The question is which of 14 crystals that contain arsenic has a formation energy of −0.294 eV/atom, within 0.030 eV/atom. The formation energy is calculated for one candidate at a time with LDA in CP2K.

The following table lists the mean atomic mass of the candidates, which is known beforehand.

| candidate | structure | mean atomic mass (u) |
|---|---|---|
| Mg2SiGeAs4 | I-4 | 56.13 |
| In3BiAsP | Imm2 | 109.89 |
| Al3B3AsN5 | Cm | 21.53 |
| Ga3In3Sb2As4 | Cm | 91.40 |
| Al3As2P | Imm2 | 43.63 |
| AlGa4In3As8 | Pm | 78.11 |
| Ga3Sb2As | Imm2 | 87.94 |
| Ga3AlAs4 | P3m1 | 66.98 |
| B3AsO6 | C2 | 20.33 |
| Sc2AlGa4InAs8 | Pm | 69.37 |
| YVAs4 | Pmn2_1 | 73.26 |
| AlGa2InSb3As | Cm | 90.18 |
| CdSiAs2 | P3m1 | 72.58 |
| Ga4As3P | Pc | 66.83 |

Earlier results for crystals that contain arsenic indicate that those with a higher mean atomic mass mostly have a higher formation energy, and the choice was guided by this.

A first calculation for CdSiAs2 yields 0.090 eV/atom.

Too high a value is obtained, so the search moves to a lower mean atomic mass. Mg2SiGeAs4, at 56.13 u, gives −0.268 eV/atom.

With the target of −0.294 eV/atom matched within tolerance, the search ends at this crystal after two runs.